Searching crystals of space group Pbca for a target formation energy

Using the unnamed code at the PBEsol level, we looked for a crystal among 9 crystals of space group Pbca whose formation energy is -1.7873 eV/atom, within 0.0900 eV/atom, one calculation at a time. Previous calculations provide the volume per atom for every candidate, listed below.

```
candidate  volume per atom (Å³)
NbAs2O6                    13.3
NbSb2O6                    13.6
SnO2                       12.7
TiO2                       10.6
ZnSb                       23.8
VO2                        10.0
AuSn2                      24.0
NbP2O6                     13.0
NbBi2O6                    13.5
```

The choice is guided by earlier results for crystals of space group Pbca: in these, a larger volume per atom usually comes with a higher formation energy. The first candidate is NbP2O6, with a formation energy of -1.8928 eV/atom. Below the target, hence a larger volume per atom: NbSb2O6, with 13.6 Å³, gives -1.7875 eV/atom. This crystal matches the target of -1.7873 eV/atom, and the search stops.